Screening crystals that contain nitrogen for a target Young's modulus

The search is for a crystal among 11 crystals that contain nitrogen whose Young's modulus is 103.88 GPa within 10.00 GPa. Calculations with SevenNet-l3i5 in SevenNet are done for one candidate at a time.

Earlier calculations provide formation energy for all candidates, as summarised below.

| candidate | formation energy (eV/atom) |
|---|---|
| Zr5TiN6 (P-3m1) | -1.6991 |
| AlGaSb2N4 (Pm) | -0.1788 |
| TiMoN (C2) | -0.8881 |
| AlInSbN (R3m) | 0.0068 |
| La4Se3N2 (Pnnm) | -1.8853 |
| NbAlN2 (P-6) | -0.8171 |
| ZrHfN2 (P4/mmm) | -1.7535 |
| Sc3In2N5 (I4/mmm) | -1.0474 |
| HfTiN (Pmn2_1) | -1.2972 |
| Sc6AlN7 (C2/m) | -1.7987 |
| GaIn3N4 (P3m1) | -0.0424 |

Previous results on crystals that contain nitrogen were used as a guide. For these, a higher formation energy has mostly been accompanied by a lower Young's modulus.

The first candidate is HfTiN, for which a Young's modulus of 224.48 GPa is obtained.

To bring the result down, AlGaSb2N4 was tried, having a higher formation energy of -0.1788 eV/atom. It gives 91.25 GPa.

The value is too low. A candidate with a lower formation energy, NbAlN2 at -0.8171 eV/atom, was calculated next and yields 222.19 GPa.

The search is concluded without a match. Based on the results so far and the selection rule used, the sought crystal should have a formation energy between -0.8171 eV/atom and -0.1788 eV/atom, but none of the untried candidates falls in that range. The closest result, 91.25 GPa, was obtained for AlGaSb2N4.